## Al6Sb3AsP2 (Cm): matching a target uniaxial stress by varying the strain along [001] under uniaxial stress

We searched for the strain along [001] under uniaxial stress that gave Al6Sb3AsP2 (Cm) a uniaxial stress of 1.573 GPa, within 0.100 GPa. The calculations used PBE in the unnamed code. The available settings were -1.6, -0.8, +0.8 and +1.6 %. No others could be used.

First we tried −1.6 %. That gave −1.473 GPa.

We had a value that was too low. The physics was clear: more stretching needs more tensile stress. So −0.8 % came next. Its result was −0.725 GPa.

Fitting a straight line to the last two points gave about +1.66 %. At +1.6 %, the nearest available setting, the value was 1.519 GPa.

The result was close enough to the target of 1.573 GPa. The search ended after three runs.